### Selecting among crystals of space group C2/m by effective electron mass

Calculations with PBE in Quantum ESPRESSO are used to find, among 10 crystals of space group C2/m, one whose effective electron mass is 0.523 mₑ within 0.007 mₑ. Candidates are taken one at a time. Earlier calculations provide the band gap of every candidate, as listed in the following table.

\begin{tabular}{lr}
\hline
candidate & band gap (eV) \\
\hline
MgPbC2N4 & 1.0 \\
LaTaSn2O6 & 1.7 \\
Cd2SeSO8 & 2.0 \\
Si3CO8 & 3.2 \\
Y2Si2O7 & 4.9 \\
HfZnO3 & 3.5 \\
Sc5Ga2N7 & 0.5 \\
InAg3Bi2O6 & 1.5 \\
Sc2Ga2SiO8 & 3.0 \\
ZrHfGe2O8 & 1.4 \\
\hline
\end{tabular}

In earlier results for crystals of space group C2/m, a larger effective electron mass was mostly found where the band gap was larger. This relation, limited to crystals of space group C2/m, is used to select candidates.

1. The first calculation, for Cd2SeSO8, yields 0.443 mₑ.
2. The result is below the target, which points to a crystal with a larger band gap. Sc2Ga2SiO8, whose band gap is 3.0 eV, gives 0.468 mₑ.
3. Too low, so the search moves to a larger band gap. HfZnO3, at 3.5 eV, yields 0.413 mₑ.
4. The result for HfZnO3 moved away from the target, against the rule of thumb, so band gap is not all that counts. The search continues. Since the result falls short of the target, Y2Si2O7 is chosen next for its larger band gap of 4.9 eV. Its value is 0.521 mₑ.

The search therefore ends here, after four runs, with this crystal as the answer.